# The biaxial strain in the (001) plane at which SiO2 (C222_1) reaches a chosen minimum direct gap

At which biaxial strain in the (001) plane does SiO2 (C222_1) have a minimum direct gap of 5.63 eV, within 0.01 eV? To find out, we run PBE calculations in ABINIT at several settings. Calculations are available only at -2, -1, 0, +1 and +2 %, so the answer has to be chosen from among these settings.

The first run, at 0 %, gives 5.59 eV.

This is too low, and with a single run it is not clear which way to go, so a second run is made at +1 %. It gives 5.55 eV.

The linear estimate from the last two runs is about −1.0 %, so the next run is at the nearest available setting, −1 %. It gives 5.63 eV.

With this result inside the tolerance, the search is finished.